# Finding the strain along [110] under uniaxial stress that gives InP (zinc blende) a chosen mean nearest-neighbour distance

Target: a mean nearest-neighbour distance of 2.5816 Å for InP (zinc blende), within 0.0002 Å. The setting to vary is the strain along [110] under uniaxial stress. All runs use PBE in VASP. Settings are fixed in advance. They are -2.4, -1.2, 0, +1.2 and +2.4 %, and runs are possible at these only.

First run: at 0 %, the value is 2.5800 Å. The value so far is too low. It is known that stretching a crystal usually moves its atoms apart. The next setting is therefore +1.2 %. It gives 2.5809 Å. A linear estimate from the last two runs points to about +2.1 %. The closest setting that can be used is +2.4 %. The result there is 2.5815 Å. This lies within the tolerance. The search took three runs.